**TiPtGe (half-Heusler): matching a target volume per atom by varying the share of Ge replaced by Si**

We searched for the share of Ge replaced by Si that gave TiPtGe (half-Heusler) a volume per atom of 17.263 Å³, within 0.030 Å³. The calculations used PBEsol in VASP 6.6.1. We could run the calculations at 0, 25, 50, 75 and 100 % and at no other settings.

At 25 %, the first run gave 17.101 Å³. This was too low. With one run only, the direction was unknown. A run at 0 % gave 17.276 Å³. That fell within the tolerance. No further run was needed. An interpolation between the runs placed exactly 17.263 Å³ at about 1.9 %.